### Search over biaxial strain in the (0001) plane for the mean nearest-neighbour distance of K4HgP2 (R-3m)

Sought: the biaxial strain in the (0001) plane that gives K4HgP2 (R-3m) a mean nearest-neighbour distance of 2.8939 Å ± 0.0008 Å. Method: PBEsol. Program: VASP 6.6.1. Calculations are available only at 0, +0.8, +1.6 and +2.4 %.

The search begins at +1.6 % with a result of 2.8993 Å. The result is too high. The next setting, 0 %, was taken on the side indicated by the fact that stretching a crystal usually moves its atoms apart. It gave 2.8916 Å. A straight line through the last two results puts the target near +0.48 %. At +0.8 %, the nearest setting available, the value is 2.8954 Å. Between the adjacent settings 0 % and +0.8 % the result passes the target 2.8939 Å, but neither value is within the tolerance. The nearest result belongs to +0.8 % and is 2.8954 Å. Interpolating linearly, the target would be reached at about +0.48 %.